Screening crystals that contain molybdenum for a target density

Which of 12 crystals that contain molybdenum has a density of 10.063 g/cm³, to within 0.300 g/cm³? I answer it with HISS+SOC in the unnamed code, one candidate after another. For each candidate, the mean atomic mass is already known. The table gives it.

| candidate | structure | mean atomic mass (u) |
|---|---|---|
| TaMo7 | P4/mmm | 106.6 |
| TaMoN | P4/nmm | 97.0 |
| HfTi2MoSi4 | Pm | 60.3 |
| RhIrMo6 | Pm-3 | 108.9 |
| WMoN2 | P3m1 | 77.0 |
| V3Mo | P4/mmm | 62.2 |
| TiMo7 | P4/mmm | 89.9 |
| TaAlMoC | P6_3mc | 79.0 |
| W3MoN4 | P-6m2 | 87.9 |
| V3MoN4 | P-6m2 | 38.1 |
| Ti3MoN4 | P-6m2 | 36.9 |
| VMo7 | P4/mmm | 90.3 |

Earlier results for crystals that contain molybdenum show that those with a higher mean atomic mass mostly have a higher density, and I use that to guide the choice.

I start with HfTi2MoSi4, which gives 6.798 g/cm³. That is too low, so I take a crystal with a higher mean atomic mass next: TiMo7, whose mean atomic mass is 89.9 u. It gives 9.754 g/cm³. From the last two results, a straight line gives about 93.0 u for the mean atomic mass. I take VMo7 (90.3 u), the nearest candidate left, and get 9.977 g/cm³. This meets the target 10.063 g/cm³ within the tolerance, and the search ends with this crystal.